For ZnTe (P6_3mc), we seek the biaxial strain in the (0001) plane that brings the mean nearest-neighbour distance to 2.6141 Å, allowing a deviation of 0.0020 Å. The values come from VASP 6.6.1 calculations with PBEsol. Calculations are available at -2, -1, 0, +1 and +2 % and at no other settings.

A first calculation is made at 0 % and returns 2.6261 Å.

It is known that stretching a crystal usually moves its atoms apart. Given a value that is too high, the search turns to −2 %, where the result is 2.5991 Å.

Drawing a straight line through the two latest points, one expects the target at roughly −0.9 %. At −1 %, the nearest setting available, the calculation gives 2.6130 Å.

Here the result agrees with the target of 2.6141 Å to within the tolerance, and the search closes after three runs.